Among 11 crystals that contain indium, we search for one with a band gap of 0.997 eV within 0.070 eV, calculating each candidate separately with rSCAN in VASP. Before these calculations, all structures were relaxed with a different method, PBEsol. For every candidate, the mean atomic mass is known in advance:

```
candidate          mean atomic mass (u)
AlInP2 (P3m1)                        51
YSc3InN5 (Cm)                        41
Ga5InAs4P2 (Pm)                      69
AlGaIn2N4 (Cm)                       48
ScInN2 (P4/mmm)                      47
V2InC (P6_3/mmc)                     57
AlGa2In3N6 (P31m)                    50
Al3Ga3InP7 (Cm)                      44
InBi2N3 (Immm)                       96
AlIn3Sb2P2 (Cm)                      85
YSc4InN6 (C2/m)                      39
```

Among crystals that contain indium, earlier results show that the band gap is mostly smaller where the mean atomic mass is higher. This rule guides the search.

We begin with InBi2N3 and obtain 0.000 eV.

As the value falls short of the target, the next candidate should have a lower mean atomic mass. This is Ga5InAs4P2, at 69 u, which gives 1.012 eV.

Here we have found the crystal in question, and no further run is needed.